Biaxial strain in the (001) plane as a handle on the minimum direct gap of MgS (rock salt)

We look for the biaxial strain in the (001) plane that gives MgS (rock salt) a minimum direct gap of 5.560 eV, within 0.040 eV, using G0W0@PBE calculations in ABINIT 10.8.3. The crystal structures were relaxed beforehand with PBEsol, a different method from the one used for these values. You may choose from -3, -1.5, 0, +1.5 and +3 %, and no other settings are possible.

We start at -1.5 % and obtain 5.399 eV. This is too low, and a single run does not show which way to go, so a second run is made at 0 %. It gives 5.282 eV. The last two runs, joined by a straight line, point to about -3.6 %. At -3 %, the nearest setting available, the result is 5.535 eV. Since this is within the tolerance, no further runs are needed. In total the search took three runs.